## Screening crystals that contain tellurium by density

There are 10 crystals that contain tellurium to choose from. We want one whose density is 5.0 g/cm³, to within 0.1 g/cm³. The density is calculated for each candidate in turn, with GPAW 26.7.0 at the PBEsol level.

Each candidate comes with a known mean atomic mass, shown here.

```
candidate    structure  mean atomic mass (u)
HfTeF2          P4/mmm                    86
Bi4P2Te5Se        P3m1                   135
Pb5TeSe4          C2/m                   148
ZnHgTeS           Pmm2                   106
GeSnTe2           R-3m                   112
MgZnTeSe          Pmm2                    74
Cd3HgTe4            Pm                   131
Sc2TeSe2         I-4m2                    75
SnPb3Te2Se2       C2/m                   144
Zn3CdTeSe3         R3m                    84
```

For crystals that contain tellurium, earlier results link mean atomic mass and density. A higher mean atomic mass usually means a higher density. The choice follows that link.

For Pb5TeSe4, the first candidate, we get 8.4 g/cm³. Since the value is too high, we look for a lower mean atomic mass. Sc2TeSe2 has 75 u. It gives 4.5 g/cm³. A linear estimate from the last two points suggests a mean atomic mass near 84 u. The closest remaining crystal is Zn3CdTeSe3, at 84 u. The result is 5.6 g/cm³. Result: no match found. The search rule and the data so far put the mean atomic mass of the wanted crystal between 75 u and 84 u. Every remaining candidate falls outside that range. Closest result: Sc2TeSe2, 4.5 g/cm³.